Finding a crystal with a target formation energy among crystals of space group P6_3/mmc that contain carbon

Suppose we need a crystal with a formation energy of −0.3664 eV/atom, within 0.0200 eV/atom, and we have 10 crystals of space group P6_3/mmc that contain carbon to choose from. The formation energy is calculated with SevenNet-l3i5 in SevenNet, one candidate at a time. The mean nearest-neighbour distance of each candidate is already known from earlier calculations, and the table below lists it.

```
candidate	mean nearest-neighbour distance (Å)
V2InC	2.2615
Nb2AsC	2.3536
SiGe3C2	2.2628
LiBC	1.8474
Cr2AlC	2.1386
Zr2InC	2.5338
Ti2InC	2.3584
Zr2Al3C4	2.1188
Ta3SiC2	2.2932
Hf2InC	2.4961
```

Earlier work on crystals of space group P6_3/mmc that contain carbon shows a trend that helps here, since a larger mean nearest-neighbour distance tends to come with a lower formation energy. Following this trend, we can pick the next candidate more sensibly. To get started, we calculate Zr2InC and obtain −0.7339 eV/atom. This is too low, so we next try a crystal with a smaller mean nearest-neighbour distance: Ti2InC, whose mean nearest-neighbour distance is 2.3584 Å. It gives −0.7333 eV/atom. The result is too low. Following our rule, we turn to V2InC, which has a smaller mean nearest-neighbour distance of 2.2615 Å, and obtain −0.3904 eV/atom. That falls short of the target, so we move to a smaller mean nearest-neighbour distance and calculate Cr2AlC (2.1386 Å). The result is −0.2633 eV/atom. This is where the search finishes, and it finishes without finding the crystal we wanted. From what we have learned so far, and following the rule behind the search, its mean nearest-neighbour distance ought to fall between 2.1386 Å and 2.2615 Å. None of the remaining candidates has a mean nearest-neighbour distance in that interval, so no further runs are needed. For reference, the best result came from V2InC, at −0.3904 eV/atom.